Calculations with PBE in CP2K, one candidate at a time, are to find which of 12 crystals that contain calcium has an effective hole mass of 1.4 mₑ within 0.1 mₑ. Earlier calculations give the minimum direct gap of each candidate, as listed in the table below.

```
candidate       structure  minimum direct gap (eV)
Ca2YInTe5            P2_1                     0.89
CaTa2O6          P4_2/mnm                     2.61
CaSO4              Pmn2_1                     5.91
CaTi2PbO6            I4mm                     2.21
SrCa2Zr2Nb2O12       R-3m                     2.13
CaZrAl2O6          P4/mmm                     2.43
CaSc2TiO6              R3                     3.44
Ca3In2N4             C2/c                     0.83
CaSnB2O6              R-3                     3.90
CaTi2PbSeO5          Amm2                     1.19
CaHf2SnO6            Amm2                     3.07
CaZn2O3              P3m1                     1.12
```

For crystals that contain calcium, earlier results show that a larger minimum direct gap mostly goes with a larger effective hole mass, and this guides the choice.

First, CaSO4 is calculated, giving 3.1 mₑ.

Too high. Moving to a smaller minimum direct gap, the next candidate is CaSc2TiO6 (3.44 eV), which gives 2.0 mₑ.

A straight line through the two latest results suggests a minimum direct gap near 2.09 eV. The remaining crystal closest to it is SrCa2Zr2Nb2O12 (2.13 eV), with a result of 1.4 mₑ.

This is the crystal in question, and no further candidates need be examined.